Tuning the in-plane stress of MgHgS2 (R3m) by biaxial strain in the (0001) plane

This run series determines the biaxial strain in the (0001) plane at which the in-plane stress of MgHgS2 (R3m) reaches 1.8 GPa, within 0.3 GPa. Each run is an LDA calculation in GPAW 26.7.0. Runs are possible only at the following settings: -3, -1.5, +1.5 and +3 %.

Run one uses −3 %. It yields −3.1 GPa. The current value is too low. It is known that more stretching needs more tensile stress. The search therefore moves to −1.5 %, which gives −1.5 GPa. A straight line through the last two runs reaches the target at about +1.6 %. The nearest available setting is +1.5 %. The run at +1.5 % gives 1.6 GPa. The target of 1.8 GPa is reached within the tolerance. The search stops after three runs.

The table that follows gives all runs in the sequence in which they were carried out.

```
strain (%)	in-plane stress (GPa)
-3	-3.1
-1.5	-1.5
1.5	1.6
```